### Finding a crystal with a wanted formation energy among crystals that contain tantalum

Here we look for a crystal with a formation energy of -2.881 eV/atom, within 0.100 eV/atom, among 8 crystals that contain tantalum. One candidate at a time is calculated with r2SCAN using the unnamed code.

The table below collects the mean nearest-neighbour distance for all candidates, known from earlier calculations.

| candidate | structure | mean nearest-neighbour distance (Å) |
|---|---|---|
| Ta2NbVSe8 | P-1 | 2.5430 |
| Ta2PtRu | I4/mmm | 2.8008 |
| TaAlO4 | P-4m2 | 1.9005 |
| TaNbCr4 | P6_3mc | 2.5526 |
| Ti2Ta5SiC6 | R3m | 2.2248 |
| ZrTa3C4 | R-3m | 2.2458 |
| TaNbN2 | P3m1 | 1.9710 |
| TaBO4 | I4_1/amd | 1.5642 |

Since earlier results for crystals that contain tantalum show that a larger mean nearest-neighbour distance mostly comes with a higher formation energy, the mean nearest-neighbour distance gives us a hint about where to look. To start, we calculate TaNbCr4 and obtain 0.119 eV/atom. Because the result is too high, we choose TaBO4, whose mean nearest-neighbour distance of 1.5642 Å is smaller. Its result is -2.930 eV/atom. Here we have found the crystal we wanted, after two runs.